**The biaxial strain in the (001) plane required for a chosen density in Na2IrO3 (C2/m)**

Our task is to locate the biaxial strain in the (001) plane that brings the density of Na2IrO3 (C2/m) to 7.07 g/cm³, within 0.02 g/cm³, by means of SevenNet-0 calculations in SevenNet 0.13.0. The search is restricted to the settings at which runs can be performed, namely -4.5, -3, -1.5 and 0 %.

At 0 %, the initial run gives 6.72 g/cm³. Because stretching a crystal usually lowers its density, a result that is too low tells us on which side of the current setting to look. The next run uses -3 % and yields 6.95 g/cm³. Drawing a straight line through the two most recent points, we expect the target at roughly -4.6 %. The closest setting we can use is -4.5 %. It gives 7.07 g/cm³. The result therefore meets the target within the tolerance. In total, three runs were needed.